For AlN (zinc blende), the biaxial strain in the (110) plane required to bring the minimum optical phonon frequency to 618 cm⁻¹, within 3 cm⁻¹, was established by a series of PBE calculations with VASP. The search is limited to the values -1.6, -0.8, +0.8 and +1.6 %, at which calculations can be performed.

The search was started at -0.8 %, where 645 cm⁻¹ was found. The value was too high. To establish the direction of the change, a further run was carried out at +1.6 %, which gave 602 cm⁻¹. Linear estimation from the last two runs gives approximately +0.71 %. The calculation was therefore performed at +0.8 %, the nearest setting available, and gave 620 cm⁻¹. The target of 618 cm⁻¹ is thus met within the tolerance, and the search was concluded after three runs.